# Searching crystals that contain silicon for a chosen mean nearest-neighbour distance

We search 13 crystals that contain silicon for a mean nearest-neighbour distance of 1.81 Å, within 0.04 Å. Candidates are calculated one by one with PBEsol in ABINIT. The mean atomic mass is already known for each candidate.

```
candidate     structure  mean atomic mass (u)
PdPtSi     half-Heusler                109.86
HfSi2            P6/mmm                 78.22
HfSi2            P6_422                 78.22
ZrRuSi     half-Heusler                 73.46
HfCo2Si2         I4/mmm                 70.51
ScHfSi         P6_3/mmc                 83.84
HfSi2SnO8         I-4m2                 40.11
ZrSiO4           P6_3mc                 30.55
Ta2NbSiC2          I4mm                 84.49
SnSiO4           I4_1md                 35.13
HfPd2Si2         I4/mmm                 89.50
Si2GeSnO8          Cmm2                 31.29
TiSiO4            F-43m                 23.32
```

For crystals that contain silicon, earlier results show that a higher mean atomic mass mostly goes with a larger mean nearest-neighbour distance. This guides the choice.

The first calculation, for ZrRuSi, gives a mean nearest-neighbour distance of 2.60 Å. We need to come down, so we choose ZrSiO4, whose mean atomic mass is lower, at 30.55 u. This gives 1.68 Å. A linear estimate from the last two points gives a mean atomic mass of about 36.61 u. Of those left, SnSiO4 comes nearest, with 35.13 u. It gives 1.81 Å. The target was 1.81 Å, and this crystal meets it. We stop after three runs.